The volume per atom of crystals of space group I4/mmm that contain sulfur and the search for a target value

The task was to find which of 12 crystals of space group I4/mmm that contain sulfur had a volume per atom of 23.1 Å³, within 0.4 Å³. The volume per atom was calculated with PBE in the unnamed code for one candidate at a time.

The known mean atomic mass of the candidates is listed in the next table.

| candidate | mean atomic mass (u) |
|---|---|
| Sn2PbS3 | 90.1 |
| Si2S | 29.4 |
| Sn2SeS3 | 68.8 |
| Mg3CdS4 | 39.2 |
| Cs3S | 107.7 |
| In2GeS2 | 73.3 |
| Cu2BiS2 | 80.0 |
| SbS | 76.9 |
| MgTl2S2 | 99.4 |
| ZnS2 | 43.2 |
| Mg4SiS2 | 27.1 |
| SiGeTe2S2 | 70.0 |

For crystals of space group I4/mmm that contain sulfur, earlier results had shown that a higher mean atomic mass mostly went with a larger volume per atom. The next candidate was chosen with this in mind.

1. For the first candidate, In2GeS2, the volume per atom was 23.9 Å³.
2. Because the result was too high, the search turned to a lower mean atomic mass. SiGeTe2S2, with a mean atomic mass of 70.0 u, gave 23.2 Å³.

This was the crystal that was being looked for, so the search ended.